# Tuning the minimum direct gap of ZrHf3O8 (P-4m2) by changing the biaxial strain in the (001) plane

The task was to find the biaxial strain in the (001) plane that brought the minimum direct gap of ZrHf3O8 (P-4m2) to 4.539 eV, within 0.010 eV. Each run was a PBE calculation done in GPAW 26.7.0. We could only run calculations at -3, -2, -1 and 0 %, so we limited the search to these settings.

We began with a run at 0 %, which gave 4.321 eV. We had started at one end of the range, and the result there was already too low. Because no setting lay further out on that side, the search could only continue in the other direction. The next run used -1 % and returned 4.391 eV. From the last two points, a straight line gave about -3.1 % for the target. The nearest available setting was -3 %. It gave 4.533 eV. Since this was close enough to the target of 4.539 eV, no further runs were needed.